Which of 10 crystals that contain niobium has a Debye temperature of 455 K, within 8 K? We calculate the Debye temperature for one candidate at a time with SevenNet-0+D3(BJ) in SevenNet. Before starting, we gather the volumes per atom of the candidates from earlier calculations, as shown in the table below.

```
candidate          volume per atom (Å³)
Ba2NbAlO6 (Fm-3m)                 12.91
YNbO4 (P2/c)                      12.41
HfNbO4 (C2/m)                     14.06
MgNb2O6 (P2_1/c)                  11.58
Na2Nb4O11 (C2/m)                  14.74
Nb4Cu2O11 (C2/m)                  14.11
NbTlO4 (P2/c)                     12.93
NbBiO4 (P2/c)                     13.44
MgNb2O6 (P2/c)                    11.71
Y2TaNbO8 (P2)                     12.40
```

Within crystals that contain niobium, earlier results show the volumes per atom and Debye temperatures mostly moving in opposite directions, with a larger volume per atom usually meaning a lower Debye temperature. This is what guides our choice. Starting with Nb4Cu2O11, we get 241 K. Too low, so we move to a smaller volume per atom and try MgNb2O6 (P2/c) (11.71 Å³). Its result is 452 K. The result for MgNb2O6 (P2/c), 452 K, is close enough to 455 K. It took two runs.